## Matching a set in-plane stress for AlCuO2 (R-3m) by varying the biaxial strain in the (0001) plane

The aim is to find the biaxial strain in the (0001) plane at which the in-plane stress of AlCuO2 (R-3m) reaches 7.97 GPa, to within 0.90 GPa. This is determined from calculations with rigid-ion Morse in LAMMPS 22 Jul 2025. Runs can be carried out at -2.4, -1.2, +1.2 and +2.4 %, and nowhere in between.

Starting at +1.2 %, the result is 4.41 GPa. At this stage the result is too low. It is known that more stretching needs more tensile stress, so the search moved to +2.4 %, which gave 8.34 GPa.

As this is within the tolerance around the target, the search ends. By interpolation, a value of exactly 7.97 GPa corresponds to about +2.29 %.